### Screening crystals of space group P-43m for a target lattice parameter a

The goal is a lattice parameter a of 4.663 Å, within 0.060 Å, among 11 crystals of space group P-43m. The candidates are calculated one by one with r2SCAN+D3(BJ) in VASP 6.6.1.

The following table lists the mean atomic mass of all candidates, which is already available.

\begin{tabular}{lr}
\hline
candidate & mean atomic mass (u) \\
\hline
Al4SbAs3 & 56.8 \\
Cu4SnAs4 & 74.7 \\
AlIn3N4 & 53.4 \\
SnBr4 & 87.7 \\
SiGe3C4 & 36.8 \\
LiAuSb & 108.6 \\
Cu4SnN4 & 47.7 \\
HfBr4 & 99.6 \\
SnI4 & 125.3 \\
Ga4SbAs3 & 78.2 \\
In4SbAs3 & 100.7 \\
\hline
\end{tabular}

To pick candidates, we rely on what earlier results for crystals of space group P-43m show: those with a higher mean atomic mass mostly also have a larger lattice parameter a. The first candidate is LiAuSb, and its lattice parameter a comes out as 6.377 Å. The target lies below this value. The next crystal should have a lower mean atomic mass, and SiGe3C4, at 36.8 u, is chosen. Its result is 4.502 Å. The linear estimate from the last two results is a mean atomic mass of about 43.0 u, so we take Cu4SnN4, whose mean atomic mass of 47.7 u is nearest among those left. It gives 4.730 Å. The search is closed without a match. In the course of three runs, the computed results and the search rule together indicated that the crystal we want should have a mean atomic mass between 36.8 u and 47.7 u, yet none of the candidates still left to try has a mean atomic mass in that span. The closest we came was with Cu4SnN4, at 4.730 Å.